### Which share of Ti replaced by Zr gives TiCu (Amm2) the wanted lattice parameter c

At which share of Ti replaced by Zr does the lattice parameter c of TiCu (Amm2) reach 14.28 Å, within 0.01 Å? We answer this with PBE calculations in VASP 6.6.1. Only the settings 0, 5.56, 8.33 and 16.67 % are available for runs.

Starting at 16.67 %, the calculation gives 14.49 Å. Because the first run already sits at an extreme setting and its value is too high, the search can only move in one direction. The next run takes 5.56 % and yields 14.34 Å. A straight line through the two latest results meets the target near 1.1 %, so the next run uses 0 % and returns 14.28 Å. The search ends at 0 % with 14.28 Å, close enough to 14.28 Å, after three runs.

All runs described above appear in the table below, in the order in which they ran.

```
share replaced (%)  c (Å)
16.67               14.49
5.56                14.34
0                   14.28
```